Calculations with LDA in GPAW are used to find which of 10 crystals that contain phosphorus has a maximum zone-centre phonon frequency without LO shift of 325.42 cm⁻¹ to within 5.00 cm⁻¹, treating one candidate at a time.

Values of the volume per atom from earlier calculations are available for all candidates and are collected below.

```json
[
  {"candidate": "NaLi2P", "structure": "Heusler", "volume per atom (Å³)": 14.347},
  {"candidate": "In2AsP", "structure": "Pmn2_1", "volume per atom (Å³)": 25.834},
  {"candidate": "Al2SbP", "structure": "P3m1", "volume per atom (Å³)": 23.941},
  {"candidate": "Al4AsP3", "structure": "Amm2", "volume per atom (Å³)": 20.633},
  {"candidate": "Ga4SbAs2P", "structure": "P-42m", "volume per atom (Å³)": 22.987},
  {"candidate": "In4Sb2AsP", "structure": "I-4", "volume per atom (Å³)": 29.266},
  {"candidate": "Na3PSe4", "structure": "I-43m", "volume per atom (Å³)": 22.403},
  {"candidate": "Al3AsP2", "structure": "Imm2", "volume per atom (Å³)": 20.818},
  {"candidate": "Ba2PI", "structure": "R-3m", "volume per atom (Å³)": 37.686},
  {"candidate": "In3As2P", "structure": "C2", "volume per atom (Å³)": 26.304}
]
```

The choice of the next candidate is guided by earlier results for crystals that contain phosphorus, in which a larger volume per atom is mostly accompanied by a lower maximum zone-centre phonon frequency without LO shift.

For Al4AsP3, the first candidate, the result is 432.98 cm⁻¹.

To bring the result down, a candidate with a larger volume per atom is needed. The next calculation is for In4Sb2AsP, with a volume per atom of 29.266 Å³, and gives 303.96 cm⁻¹.

From the last two results, a straight line gives a volume per atom of about 27.830 Å³ as the estimate for the target. The candidate closest to it among those remaining is In3As2P (26.304 Å³), for which the calculation gives 323.57 cm⁻¹.

The crystal thus meets the target of 325.42 cm⁻¹, and the search concludes.